Matching a target Young's modulus within a set of crystals of the CdI2 type

Among 13 crystals of the CdI2 type, the goal is a Young's modulus of 84.0 GPa, within 2.0 GPa. Candidates are calculated individually with r2SCAN+D3(BJ) using VASP 6.6.1.

From earlier calculations, the mean nearest-neighbour distance of each candidate is already known:

```
candidate  mean nearest-neighbour distance (Å)
SiSe2                                   2.4598
PdSe2                                   2.5213
TaSe2                                   2.5920
MgCl2                                   2.4904
SiS2                                    2.2991
MgI2                                    2.9170
ZrS2                                    2.5622
PdTe2                                   2.7096
ZrTe2                                   2.9024
HfS2                                    2.5341
TaS2                                    2.4649
TiS2                                    2.4157
RuSe2                                   2.4784
```

For crystals of the CdI2 type, earlier results show that those with a larger mean nearest-neighbour distance mostly have a lower Young's modulus. That helps decide which candidate to try next.

Starting with ZrS2, the calculated Young's modulus is 64.0 GPa. That is too low, so the next candidate should have a smaller mean nearest-neighbour distance: TiS2, with 2.4157 Å. It gives 78.0 GPa. The linear estimate from the last two results is a mean nearest-neighbour distance of roughly 2.3529 Å. SiS2, with 2.2991 Å, is the closest of those left, and its result is 83.1 GPa. That is within tolerance, so this crystal is the answer to the search.